Which of 14 films with (001) faces has a density of states near the Fermi level of 1.322 states/eV per atom, within 0.070 states/eV per atom? The density of states near the Fermi level is calculated with r2SCAN in GPAW, one candidate at a time.

The mean nearest-neighbour distance of the candidates, from earlier calculations, is as follows.

| candidate | crystal structure | film | mean nearest-neighbour distance (Å) |
|---|---|---|---|
| Pd(001) | fcc | 5.9 Å | 2.75 |
| Ti(001) | fcc | 6.2 Å | 2.80 |
| YC2(001) | I4/mmm | 15.4 Å | 1.66 |
| ZrN(001) | rock salt | 6.8 Å | 2.23 |
| PdPtAs4(001) | P2_1/c | 9.0 Å | 2.44 |
| GeC(001) | rock salt | 10.8 Å | 2.14 |
| HfTa2Si6(001) | C222 | 13.3 Å | 2.58 |
| RhTe2(001) | Pa-3 | 9.6 Å | 2.62 |
| Zr(001) | fcc | 4.5 Å | 3.02 |
| Ge(001) | Pm-3m | 10.8 Å | 2.58 |
| Pt(001) | fcc | 9.8 Å | 2.76 |
| Au(001) | fcc | 8.3 Å | 2.91 |
| Mo(001) | bcc | 7.8 Å | 2.65 |
| HfTa2Ge6(001) | C222 | 13.7 Å | 2.67 |

Earlier results for films with (001) faces show that those with a larger mean nearest-neighbour distance mostly have a higher density of states near the Fermi level. This guides the choice. Our first choice is HfTa2Si6(001), and its density of states near the Fermi level is 0.452 states/eV per atom. Since the value is too low, we choose Zr(001), whose mean nearest-neighbour distance is larger, at 3.02 Å. Its result is 1.329 states/eV per atom. No further crystals need to be checked, since this one is within the tolerance of the target.